# Setting the biaxial strain in the (0001) plane to reach a wanted mean nearest-neighbour distance for Cd2TeSe (R3m)

Here is a search problem. For Cd2TeSe (R3m), at which biaxial strain in the (0001) plane does the mean nearest-neighbour distance come to 2.6784 Å within 0.0020 Å? The runs use Stillinger-Weber in LAMMPS 22 Jul 2025. Keep in mind that results can be obtained for -3, -1.5, 0, +1.5 and +3 % only, so those are the settings we can check.

As a starting point we take 0 %, which gives 2.6679 Å. With the result too low, we use a piece of physics: stretching a crystal usually moves its atoms apart. That puts the next setting at +3 %, and the calculation gives 2.6926 Å. Drawing a straight line through the last two points, we expect the target near +1.3 %. We run the closest setting, +1.5 %, and get 2.6797 Å. That is close enough to the target of 2.6784 Å, and we can stop.